We look for the biaxial strain in the (10-10) plane that brings the mean nearest-neighbour distance of SrHfCu10 (P6/mmm) to 2.553 Å, to within 0.001 Å, calculating with SevenNet-l3i5 in SevenNet. Only the settings -1.5, -0.75, 0, +0.75 and +1.5 % were available for the calculations.

At 0 %, the first calculation gives 2.549 Å.

The value so far is too low. Since stretching a crystal usually moves its atoms apart, the next setting should lie on the side that corrects this, so we try +0.75 %, which gives 2.553 Å.

That is close enough to the target of 2.553 Å, and the search stops after two runs.